We are given 12 films that contain indium and need one with a surface energy of 1.625 J/m², to within 0.040 J/m². Candidates are calculated one by one using r2SCAN+D3(BJ)-ATM in the unnamed plane-wave code. Here are the candidates together with their mean nearest-neighbour distance, taken from earlier calculations.

\begin{tabular}{lrrr}
\hline
candidate & crystal structure & film & mean nearest-neighbour distance (Å) \\
\hline
Y2ScInN4(010) & C2/m & 8.4 Å & 2.2180 \\
Ga2InAs3(100) & Imm2 & 4.1 Å & 2.4280 \\
Sc4InN5(110) & I4/mmm & 6.8 Å & 2.2035 \\
In4AsP3(11-20) & P3m1 & 8.4 Å & 2.5290 \\
GaIn4P5(11-20) & R3m & 4.1 Å & 2.4269 \\
GaInF6(11-20) & R-3 & 12.9 Å & 1.8880 \\
InAgSe2(110) & I-42d & 6.4 Å & 2.5542 \\
ScInN2(11-20) & P3m1 & 3.6 Å & 2.0223 \\
In2AgAsSe2(100) & I-4m2 & 6.4 Å & 2.5940 \\
In2O3(010) & Pbcn & 11.0 Å & 2.1091 \\
YScInN3(010) & Imm2 & 9.5 Å & 2.2674 \\
Sc3InN4(110) & P4/mmm & 6.8 Å & 2.2080 \\
\hline
\end{tabular}

Earlier results for films that contain indium show that those with a larger mean nearest-neighbour distance mostly have a lower surface energy. This guides the choice of the next candidate.

For Ga2InAs3(100), the first candidate, the result is 0.618 J/m².

To bring the value up, the next candidate has a smaller mean nearest-neighbour distance: ScInN2(11-20) (2.0223 Å). It returns 1.614 J/m².

With this crystal the search ends after two runs.